Which of 8 single layers has a band gap of 2.021 eV, within 0.040 eV? To answer this, candidates are calculated one after another with TPSS in VASP 6.6.1.

The mean nearest-neighbour distance of each candidate is known from earlier calculations and is listed in the table below.

```
candidate  mean nearest-neighbour distance (Å)
WSeS                                     2.458
WMoTe3Se                                 2.640
GaInS2                                   2.453
GaInSe2                                  2.582
NiBr2                                    2.547
NiI2                                     2.739
GaInTe2                                  2.708
NiF2                                     2.028
```

Among single layers, a larger mean nearest-neighbour distance has mostly come with a smaller band gap in earlier results. The search used this to decide which candidate to try. The first candidate is NiBr2, and its band gap comes out as 1.096 eV. Since the value is too low, the next candidate is GaInS2, with a smaller mean nearest-neighbour distance of 2.453 Å. Its result is 2.035 eV. This crystal meets the target within the tolerance, which ended the search after two runs.